# Volume per atom of K2NiO2 (I4/mmm) as a function of biaxial strain in the (001) plane

The target is a volume per atom of 19.0 Å³ ± 0.1 Å³ for K2NiO2 (I4/mmm). The required biaxial strain in the (001) plane is found from PBEsol runs in VASP 6.6.1. Calculations are available only at -3.6, -2.4, -1.2 and 0 %.

A first calculation at 0 % yields 19.4 Å³. Because stretching a crystal usually gives it more volume, a value that is too high points to -1.2 %. It gives 19.0 Å³. With this result within tolerance, the search for 19.0 Å³ ends.